# A crystal with the wanted minimum direct gap among films with (100) faces

I looked for a minimum direct gap of 0.5 eV, within 0.1 eV, among 10 films with (100) faces. Each candidate was calculated in turn, using PBE in VASP 6.6.1.

These are the mean nearest-neighbour distances from earlier calculations, one per candidate.

\begin{tabular}{lrrr}
\hline
candidate & crystal structure & film & mean nearest-neighbour distance (Å) \\
\hline
ZrTiO4(100) & I-4m2 & 7.8 Å & 1.920 \\
In3Sb2P(100) & I-4m2 & 9.1 Å & 2.716 \\
AlGa3InP5(100) & – & 9 Å, In at the surface & 2.405 \\
Al2O3(100) & – & 12 Å, Al at the surface & 1.802 \\
ZnHg2Te2Se(100) & I-4m2 & 9.0 Å & 2.656 \\
Al2BN3(100) & Cmc2\_1 & 8.9 Å & 1.691 \\
Ga2O3(100) & C2/m & 12.1 Å & 1.888 \\
Al4GaP5(100) & I-4 & 17.4 Å & 2.349 \\
Zn4CdSe5(100) & I-4m2 & 6.2 Å & 2.465 \\
Cu3I2Br(100) & Imm2 & 4.2 Å & 2.451 \\
\hline
\end{tabular}

I chose by mean nearest-neighbour distance. In earlier results for films with (100) faces, crystals with a larger mean nearest-neighbour distance mostly have a smaller minimum direct gap.

Al2O3(100) came first, with a result of 4.4 eV. That is too high, so I picked a crystal with a larger mean nearest-neighbour distance: In3Sb2P(100), at 2.716 Å. It gave 0.5 eV. This one fits, so I stopped here.